Among 10 point defects in crystals that contain cobalt, I am looking for one with a substitution energy of 1.6 eV, within 0.1 eV. I calculate the substitution energy one candidate at a time with r2SCAN in the unnamed plane-wave code. Here are the known values of the change in volume per atom for the candidates, taken from earlier calculations.

```
candidate	crystal structure	defect	change in volume (%)
Fe2CoGe	F-43m	Al-doped, cell of 32 atoms	0.20
Co2NiS4	I4_1/amd	Pb-doped, cell of 28 atoms	6.11
Co	fcc	Cd-doped, cell of 27 atoms	2.72
CoCuSn4	P4/mmm	Ni-doped, cell of 24 atoms	-1.22
CoNi2S4	spinel	Bi-doped, cell of 28 atoms	8.55
Li2MnCoP2	P-4m2	Zn-doped, cell of 48 atoms	0.60
Co3W	P6_3/mmc	Nb-doped, cell of 24 atoms	0.21
MnAlCo2	Heusler	Fe-doped, cell of 32 atoms	-0.04
Co2CuS4	spinel	Ga-doped, cell of 28 atoms	1.68
Co3IrSi4	R3	Fe-doped, cell of 32 atoms	-1.58
```

Earlier results for point defects in crystals that contain cobalt indicate that the substitution energy tends to be higher when the change in volume per atom is larger, so I chose candidates with this in mind. The first calculation, for Fe-doped Co3IrSi4, gives 0.7 eV. Since the result is too low, I moved to Zn-doped Li2MnCoP2, whose change in volume per atom is larger at 0.60 %. The result is 1.0 eV. From a linear estimate over the last two runs, the change in volume per atom should be about 4.96 %. The closest remaining candidate is Pb-doped Co2NiS4 at 6.11 %, which gives 2.5 eV. Drawing a straight line through the two latest results suggests a change in volume per atom of roughly 2.80 %. The closest remaining crystal is Cd-doped Co, at 2.72 %, which yields 1.6 eV. This crystal meets the target of 1.6 eV, and I stopped the search here.